The question here is which strain along [001] under uniaxial stress gives Co (fcc) a mean nearest-neighbour distance of 2.4718 Å, within 0.0010 Å. I calculated it with PET-OMat-S in UPET 0.3.1. I have -3, -2, -1 and 0 % to choose from when setting up runs, and nothing in between.

First run: 0 %, result 2.4879 Å. The result so far is too high. Since stretching a crystal usually moves its atoms apart, I moved to -1 %, which gives 2.4786 Å. From a linear estimate over the last two runs, the target should be near -1.7 %. The nearest setting I can use is -2 %: 2.4712 Å. That is within the tolerance, so the search ends here.